Calculations with rSCAN in VASP are used to find a suitable biaxial strain in the (001) plane for In4AsP3 (Cm). The target is a mean nearest-neighbour distance of 2.5674 Å. The tolerance is 0.0007 Å. Calculations are restricted to the settings 0, +0.5, +1 and +1.5 %.

Run one uses 0 %. It yields 2.5650 Å. The value so far is too low. Since stretching a crystal usually moves its atoms apart, the next setting is taken from the side this points to. That setting is +1 %. It gives 2.5716 Å.

The linear estimate through the two latest points is +0.36 %. Rounded to an available setting, this is +0.5 %. The calculation there gives 2.5687 Å. The results for the neighbouring settings 0 % and +0.5 % enclose the target of 2.5674 Å. Both lie outside the tolerance. The workflow reports +0.5 % as the closest, with 2.5687 Å. A straight line through the two results crosses the target at about +0.32 %.